**Matching a chosen band gap within a set of crystals that contain indium**

Which of these 14 crystals that contain indium reaches a band gap of 1.207 eV, to within 0.100 eV? To find out, we run PBE calculations in SIESTA 5.4.2, one crystal after another. Structure relaxation was done in an earlier step, using PBEsol. The following table gives the mean atomic mass of each candidate, known before the search starts.

| candidate | structure | mean atomic mass (u) |
|---|---|---|
| Al5InAs3P3 | P1 | 47 |
| Y2In3N5 | R-3m | 59 |
| GaIn4P5 | Imm2 | 68 |
| Nb6InPb | Pm-3 | 110 |
| ScGaIn2O6 | R3 | 44 |
| LiLaGa3In3 | P-4m2 | 87 |
| Li3InSe2 | Cmme | 49 |
| Sc2AlGa4InO12 | P1 | 35 |
| GaInTeSe | Ima2 | 98 |
| Lu3InN4 | I4/mmm | 87 |
| GaInAs2 | Cm | 84 |
| InF3 | R-3c | 43 |
| Cs2InAgBr3Cl3 | Fmm2 | 83 |
| InGaZnO4 | R3m | 45 |

Earlier results for crystals that contain indium show that those with a higher mean atomic mass mostly have a smaller band gap. This guides which candidate to try next.

For LiLaGa3In3, the first candidate, we get 0.000 eV. Since we fell short, the next choice is GaIn4P5, with a lower mean atomic mass of 68 u. Its result is 0.943 eV. A linear estimate from the last two results points to a mean atomic mass of roughly 63 u. We take Y2In3N5, at 59 u the nearest one left, and obtain 1.201 eV. The result lies within the tolerance, which makes this crystal the answer.